### Screening crystals that contain yttrium for a target density of states near the Fermi level

The aim is to find, among 15 crystals that contain yttrium, one with a density of states near the Fermi level of 0.25 states/eV per atom, to within 0.02 states/eV per atom. The density of states near the Fermi level is calculated with r2SCAN in GPAW, one candidate at a time. Below is the volume per atom of each candidate, taken from earlier calculations.

```
candidate,structure,volume per atom (Å³)
YNbCoAu,Amm2,18.83
YMgScOs,F-43m,20.33
YGa5Co,P4/mmm,16.91
YHg2,P6/mmm,24.02
YH2,fluorite,11.68
YC2,I4/mmm,13.86
YNi2Si2,I4/mmm,14.83
YSn2,cubic Laves,27.11
YAs,CsCl type,22.76
YSb,CsCl type,27.36
YTaN2,P6_3/mmc,12.04
YBi,CsCl type,29.28
YTe,NiAs type,29.65
YNi,Pnma,20.05
YIr2,cubic Laves,17.84
```

Among crystals that contain yttrium, a larger volume per atom has mostly gone with a higher density of states near the Fermi level in earlier results. The choice follows this.

The search starts with YSn2, which gives 0.81 states/eV per atom. Too high, so the search moves to a smaller volume per atom and takes YTaN2, with 12.04 Å³. The result is 0.02 states/eV per atom. A linear estimate from the last two results places the target near a volume per atom of 16.43 Å³. The closest remaining candidate is YGa5Co, at 16.91 Å³, which gives 0.25 states/eV per atom. The result is close enough to the target, and the search among crystals stops here.